Finding the pressure that gives LiInO (C2/m) the wanted lattice parameter a

Let's find which pressure brings the lattice parameter a of LiInO (C2/m) to 6.08 Å, within 0.01 Å. The calculations use r2SCAN in VASP. The set of possible runs is limited to 0, 2, 4 and 8 GPa.

Starting at 0 GPa, the result is 6.35 Å. The current value is too high. It is known that pressure usually shortens the lattice parameters. Following that, the next setting is 4 GPa, with a result of 6.19 Å. If we draw a straight line through the last two runs, it reaches the target at about 6.8 GPa. The nearest setting we can use is 8 GPa, and that gives 6.08 Å. This result is within the tolerance, which ends the search.